## Searching crystals of space group R3m that contain bismuth for a chosen bulk modulus

We look for a crystal with a bulk modulus of 83 GPa within 2 GPa among 10 crystals of space group R3m that contain bismuth. Each candidate gets its own PET-OMat-S calculation in UPET. We start from the formation energy of the candidates, which earlier calculations provide and the following table shows.

| candidate | formation energy (eV/atom) |
|---|---|
| In5Bi2Sb3 | −0.051 |
| Ga5Bi2Sb3 | −0.060 |
| Fe2NiBi3S8 | −0.189 |
| Ag4Bi4Se7S | −0.248 |
| Ga4In4BiSb3As4 | −0.173 |
| GdYPt2Bi2 | −0.997 |
| Al5Bi2Sb3 | −0.041 |
| Ga4In4Bi3SbAs4 | −0.128 |
| Y2Ni2BiSb | −0.783 |
| InCu2BiSb2 | 0.070 |

For crystals of space group R3m that contain bismuth, earlier results link a higher formation energy mostly to a lower bulk modulus. We pick candidates with this in mind. Fe2NiBi3S8 comes first. Its bulk modulus is 57 GPa. The result falls short of the target. Next comes Y2Ni2BiSb, whose formation energy is lower at −0.783 eV/atom, and it yields 83 GPa. The result satisfies the target 83 GPa, so the search ends here. It takes two runs.